Among 13 crystals that contain lanthanum, we look for one with a band gap of 2.865 eV within 0.100 eV. AM05 calculations in VASP handle one candidate after the other. Before these calculations, we relax all crystal structures with r2SCAN. The following table gives the known mean atomic mass for all candidates.

| candidate | mean atomic mass (u) |
|---|---|
| LaYV2O8 (I-4) | 38.1 |
| LaYIn2O6 (P3m1) | 55.3 |
| LaTiO3 (cubic perovskite) | 47.0 |
| LaLuBiSb (R3m) | 161.2 |
| La2In8Rh (P4/mmm) | 118.1 |
| La2In8Ir (P4/mmm) | 126.2 |
| La2AlFeSe6 (Fm-3m) | 83.4 |
| KLaHf2O6 (P4/mmm) | 63.1 |
| La2LuY3O9 (P3m1) | 57.6 |
| La2ScAlSe6 (Fm-3m) | 82.4 |
| LaAlO3 (cubic perovskite) | 42.8 |
| NaLaSn2O6 (P4/mmm) | 49.5 |
| La2CdSiO6 (R-3) | 51.4 |

The search draws on a trend from earlier results: crystals that contain lanthanum with a higher mean atomic mass mostly have a smaller band gap.

The first candidate is La2AlFeSe6, with a band gap of 0.000 eV.

The result falls short of the target. We pick LaYV2O8, with a lower mean atomic mass of 38.1 u, and obtain 2.827 eV.

This crystal meets the target, and the search ends.